Matching a wanted mean nearest-neighbour distance within crystals that contain molybdenum

Goal: find, among 10 crystals that contain molybdenum, one with a mean nearest-neighbour distance of 2.764 Å (±0.002 Å). Each candidate is calculated in turn with EAM in LAMMPS 22 Jul 2025. Candidates and their known mean atomic mass:

| candidate | structure | mean atomic mass (u) |
|---|---|---|
| ZrTaW2Mo4 | R-3m | 127.96 |
| W3Mo2 | I4/mmm | 148.68 |
| TaMo3 | Pmma | 117.20 |
| Ta5CoMo4 | P4/mmm | 134.75 |
| W2Mo | Cmme | 154.54 |
| Ti2Mo5 | C2/m | 82.21 |
| AgMo3 | P2/m | 98.93 |
| Ti3Mo5 | C2/m | 77.92 |
| TiTa3Mo4 | Cmm2 | 121.81 |
| FeMo3 | R-3m | 85.92 |

For crystals that contain molybdenum, previous calculations show mean atomic mass and mean nearest-neighbour distance mostly rising together: a higher mean atomic mass, a larger mean nearest-neighbour distance. The choice follows from that. First up: Ti3Mo5, giving 2.728 Å. Too low. A higher mean atomic mass should help, so the next candidate is TiTa3Mo4, with a mean atomic mass of 121.81 u. It gives 2.763 Å. It matches 2.764 Å, which ends the search after two runs.